This search looks among 10 crystals that contain ruthenium for a density of states near the Fermi level of 0.6 states/eV per atom within 0.1 states/eV per atom. Each candidate is calculated in turn with RPBE in VASP. As input, the calculations used structures previously relaxed with PBE.

The mean atomic mass is already known for each candidate and is listed below.

| candidate | structure | mean atomic mass (u) |
|---|---|---|
| Cu3Ru | R-3m | 73 |
| SrRuO3 | I4/mcm | 47 |
| Ni3Ag2Ru5 | Cmmm | 90 |
| Ba2TaRuO6 | Fm-3m | 65 |
| Zr2VRu3Si3 | Amm2 | 69 |
| NiRu | P4/mmm | 80 |
| TiRuO4 | Cmmm | 35 |
| Al6Cu2Ru | P-3m1 | 43 |
| Ru2W | cubic Laves | 129 |
| MnRu3 | Cmmm | 90 |

In earlier results for crystals that contain ruthenium, mean atomic mass and density of states near the Fermi level mostly rise together: a higher mean atomic mass goes with a higher density of states near the Fermi level. This guides the choice.

A first calculation on SrRuO3 yields 0.4 states/eV per atom.

The value lies below the target. A candidate with a higher mean atomic mass is needed. Ba2TaRuO6, at 65 u, gives 0.4 states/eV per atom.

Too low. Next is Cu3Ru, whose mean atomic mass of 73 u is higher, with a result of 0.8 states/eV per atom.

From the last two results, a straight line points to a mean atomic mass of about 69 u. Closest to that is Zr2VRu3Si3, with 69 u, which gives 0.6 states/eV per atom.

Here the result is within the tolerance around the target 0.6 states/eV per atom, so this is the crystal sought.